Here's the question. At what pressure does the mean nearest-neighbour distance of CuRh (Cmmm) reach 2.539 Å, within 0.002 Å? We answer it with r2SCAN calculations in GPAW 26.7.0. The choices are 0, 3, 6 and 12 GPa. Those are the only settings we can run.

Let's begin at 0 GPa. We get 2.563 Å.

Right now we are too high. Here is the physics: pressure usually brings the atoms closer together. That points to 6 GPa. The result is 2.538 Å. That is close enough to 2.539 Å. The search is done after two runs.